# Finding the biaxial strain in the (010) plane that gives PdPt3SiGe3 (Pm) the wanted in-plane stress

This entry searches for the biaxial strain in the (010) plane at which the in-plane stress of PdPt3SiGe3 (Pm) is −1.5 GPa, allowing 0.2 GPa. SevenNet-l3i5 calculations in SevenNet supply the values. Runs are possible only at the following settings: -1.6, -0.8, +0.8 and +1.6 %.

At +1.6 % the result is 1.6 GPa. The value so far is too high. Since more stretching needs more tensile stress, the next run moves to −0.8 %, which gives −0.8 GPa. The straight line through the two latest points crosses the target at roughly −1.50 %. At −1.6 %, the nearest setting, the value is −1.6 GPa. The target of −1.5 GPa is now met within the tolerance, so the search ends after three runs.